For MgCdSn2O6 (R3), the pressure was sought at which the calculated mean nearest-neighbour distance equals 2.062 Å within 0.002 Å. All runs used PBEsol in VASP 6.6.1. At 0, 2.5, 5 and 10 GPa, and at no other setting, runs could be performed.

A value of 2.071 Å is obtained in the first run, at 0 GPa. Because pressure usually brings the atoms closer together, a result that is too high points to 2.5 GPa as the next setting. That run gives 2.062 Å. The result meets the target of 2.062 Å within the tolerance, which ends the search.